The task is to find, among 11 crystals of space group P-6m2, a crystal with a mean nearest-neighbour distance of 2.645 Å, within 0.010 Å. Candidates are calculated one at a time with rev-vdW-DF2 in VASP. The table below gives the known mean atomic mass of each candidate.

| candidate | mean atomic mass (u) |
|---|---|
| InSe | 96.9 |
| B2PN | 16.7 |
| W3SnTe2Se6 | 116.6 |
| WMoBr2N2 | 77.9 |
| ReMoTe4 | 132.1 |
| TiTeSe | 84.8 |
| ZrReTe2S2 | 99.5 |
| ZnSnSeS | 73.8 |
| FeSbSe4 | 82.2 |
| ZnSnTeSe | 97.7 |
| CrPI | 70.0 |

In earlier results for crystals of space group P-6m2, the mean nearest-neighbour distance is mostly larger when the mean atomic mass is higher. This relation is used to select the next candidate. First, ZrReTe2S2 is calculated. Its mean nearest-neighbour distance is 2.682 Å. This is above the target, so the next candidate has a lower mean atomic mass: InSe, with a mean atomic mass of 96.9 u. It gives 2.673 Å. With the result too high, the search turns to a lower mean atomic mass. TiTeSe, with 84.8 u, gives 2.685 Å. The result for TiTeSe moved away from the target, contrary to the working rule, so the mean atomic mass does not determine the outcome alone. The search continues. Since the value exceeds the target, a crystal with a lower mean atomic mass is chosen next. This is FeSbSe4, at 82.2 u, which gives 2.640 Å. This crystal therefore meets the criterion, and the search stops after four runs.